### Picking one of the crystals that contain tellurium by its volume per atom

We have 9 crystals that contain tellurium. We want one with a volume per atom of 11.757 Å³, give or take 0.300 Å³. Each candidate is calculated separately with r2SCAN+D3(BJ) in the unnamed plane-wave code. Before any run, we have the mean atomic mass of each candidate. It is listed below.

| candidate | structure | mean atomic mass (u) |
|---|---|---|
| Ga3Tl3TeSe5 | Cm | 112.1 |
| ZnHgTeSe | P3m1 | 118.1 |
| ZnCd3Te4 | P-43m | 114.1 |
| Al3GaGeSb2Te | Cm | 74.3 |
| SiTe2 | Ibam | 94.4 |
| TeH6C8 | P2_1 | 15.3 |
| Bi3SbTe6 | Pm | 151.4 |
| BiSbTe3 | Cm | 142.7 |
| Bi2TeSe2 | R3m | 140.7 |

Earlier results give us a hint for crystals that contain tellurium. Those with a higher mean atomic mass mostly have a larger volume per atom as well. We let this guide the choice. The first candidate is Bi3SbTe6. Its volume per atom comes out at 34.462 Å³. The value is above the target. Next comes a crystal with a lower mean atomic mass: Al3GaGeSb2Te, at 74.3 u. Its result is 27.639 Å³. Too high. We move to TeH6C8, whose mean atomic mass is lower at 15.3 u. That gives 11.797 Å³. This meets 11.757 Å³ within the tolerance. So the search has found its crystal.